The question here is at which biaxial strain in the (100) plane the mean nearest-neighbour distance of HfPtS4 (P2/m) reaches 2.4406 Å, within 0.0007 Å, and we answer it with r2SCAN+rVV10 calculations in VASP. Now, runs can be done at -3.6, -2.4, -1.2 and 0 %, but not at any other setting.

The first run is at -1.2 %, and it comes out at 2.4352 Å.

The value so far is too low, and since stretching a crystal usually moves its atoms apart, the next setting to try is 0 %, which gives 2.4404 Å.

This lands close enough to 2.4406 Å, so we are done after two runs.